This section follows a search for the biaxial strain in the (0001) plane at which the band gap of GaIn3Se3S (P3m1) equals 1.15 eV within 0.04 eV, using r2SCAN+rVV10 in VASP. Before these calculations, the structures were relaxed with a different method, r2SCAN+D3(BJ). Runs exist for -2, -1, 0, +1 and +2 % and for no other settings, so the question has to be answered on this grid.

We start at 0 % and obtain 0.93 eV. That is too low, and a single run does not show which way to move, so a second run follows at -2 %. It gives 1.33 eV.

A straight line through the last two runs reaches the target at about -1.1 %. The nearest setting available is -1 %, which gives 1.13 eV. This agrees with the target within the tolerance, which concludes the search.